The task is to find which of 11 crystals of space group R-3m has a Young's modulus of 259.03 GPa, within 10.00 GPa. The Young's modulus is calculated one candidate at a time with PBEsol in the unnamed plane-wave code. Earlier calculations give the volume per atom for every candidate, listed here:

```
candidate   volume per atom (Å³)
Mg3ZnSi2O8                 9.481
Si4Ge                     20.516
YGaN2                     11.802
AlGaCu2O4                 10.398
YHfC2                     13.844
ZrTaC2                    11.742
LiCoIrSi                  10.975
AlGaAg2O4                 11.430
Ba2CuO2F                  21.053
AlGaAu2O4                 11.508
La2Mg17                   24.320
```

Among crystals of space group R-3m, a larger volume per atom has mostly gone with a lower Young's modulus in earlier results. I used that to guide the choice.

Starting with LiCoIrSi, the calculated Young's modulus is 313.34 GPa. The value is too high. Going to a larger volume per atom leads to YHfC2 at 13.844 Å³, which gives 287.42 GPa. That is too high, so the next candidate should have a larger volume per atom: Ba2CuO2F, with a volume per atom of 21.053 Å³. It gives 36.98 GPa. That is too low, so the next candidate should have a smaller volume per atom: Si4Ge, with a volume per atom of 20.516 Å³. It gives 146.63 GPa. So the search ends here with no hit. It is worth seeing how that conclusion is reached. The results and the guiding rule together say the wanted crystal should have a volume per atom between 13.844 Å³ and 20.516 Å³, and when I checked the candidates we had not run yet, none of them fell between those values. The closest result was YHfC2's, at 287.42 GPa.